### The minimum optical phonon frequency we want: a search through crystals of space group P3m1

The question is which of 12 crystals of space group P3m1 has a minimum optical phonon frequency of 86 cm⁻¹, within 4 cm⁻¹. I calculate the minimum optical phonon frequency with PBEsol in the unnamed plane-wave code, one candidate at a time.

The table below lists the volume per atom of each candidate from earlier calculations.

```json
[
  {"candidate": "Cd3HgS4", "volume per atom (Å³)": 24.9},
  {"candidate": "Cu6TeSeS4", "volume per atom (Å³)": 18.3},
  {"candidate": "HfNbSi", "volume per atom (Å³)": 18.5},
  {"candidate": "GaInSbN", "volume per atom (Å³)": 21.4},
  {"candidate": "Ag2RhIr", "volume per atom (Å³)": 15.1},
  {"candidate": "NbGaN2", "volume per atom (Å³)": 12.4},
  {"candidate": "Cd6TeSeS4", "volume per atom (Å³)": 26.7},
  {"candidate": "Pb2SeS", "volume per atom (Å³)": 33.2},
  {"candidate": "In3NiPd", "volume per atom (Å³)": 18.5},
  {"candidate": "Ge2Pb3C", "volume per atom (Å³)": 27.1},
  {"candidate": "Zn5CdTe5S", "volume per atom (Å³)": 27.4},
  {"candidate": "MgTiN2", "volume per atom (Å³)": 10.8}
]
```

The choice follows a trend from earlier results for crystals of space group P3m1: a larger volume per atom mostly comes with a lower minimum optical phonon frequency.

First comes Cd3HgS4. Its minimum optical phonon frequency is 26 cm⁻¹. Since the result lies below the target, I pick Ag2RhIr, whose volume per atom is smaller at 15.1 Å³. It gives 57 cm⁻¹. The value is too low. Next is MgTiN2, with a smaller volume per atom of 10.8 Å³, and it gives 129 cm⁻¹. Going by a straight line through the last two results, the target lies near a volume per atom of 13.4 Å³. The closest remaining candidate is NbGaN2, at 12.4 Å³, which gives 100 cm⁻¹. The search stops here. Going by the results and the rule that guides the search, the crystal we want has a volume per atom from 12.4 Å³ to 15.1 Å³. No remaining candidate falls there, and the nearest value I find is 100 cm⁻¹, for NbGaN2.